The aim is to find the pressure at which the density of MoP (CsCl type) reaches 7.88 g/cm³, within 0.02 g/cm³. This is determined by a series of PBE calculations in the unnamed code. Within this study, a crystal can be evaluated at -2, -1, 0, 0.3, 0.7, 1.5, 3, 5, 7.5 and 10 GPa only.

At 0.7 GPa, the initial calculation yields 7.80 g/cm³. The result up to this point is too low. Given that pressure raises the density, the setting 7.5 GPa is examined next. It gives 8.02 g/cm³. A linear estimate from the last two runs places the target near 3.17 GPa. The closest setting available is 3 GPa, which yields 7.88 g/cm³. With this result inside the tolerance, the search is complete after three runs.

The complete set of runs, arranged in the order in which they were made, is given in the table below.

| pressure (GPa) | density (g/cm³) |
|---|---|
| 0.7 | 7.80 |
| 7.5 | 8.02 |
| 3 | 7.88 |